Task: find which of 8 crystals of three elements had a formation energy of -0.22 eV/atom, within 0.03 eV/atom. The formation energy was calculated with MACE-MPA-0 in MACE, one candidate at a time. Values of mean nearest-neighbour distance from earlier calculations, one per candidate:

| candidate | structure | mean nearest-neighbour distance (Å) |
|---|---|---|
| GaCo4Ge3 | R3 | 2.378 |
| LaPbB12 | P4/mmm | 1.890 |
| CuAuSn8 | C222 | 2.819 |
| MoSiSn | P3_212 | 2.712 |
| MgZn3O4 | P3m1 | 1.998 |
| SiSn3Pb2 | P3m1 | 2.753 |
| CuGeSe3 | R3c | 2.526 |
| PdPt3Si2 | Amm2 | 2.446 |

Previous results for crystals of three elements had shown that the formation energy was mostly higher where the mean nearest-neighbour distance was larger. This was used to pick candidates.

The first crystal calculated was CuGeSe3, with a result of -0.05 eV/atom. Result too high. Moved to a smaller mean nearest-neighbour distance with GaCo4Ge3 (2.378 Å): -0.23 eV/atom. Its result lay within the tolerance, so this was the crystal looked for. The search ended after two runs.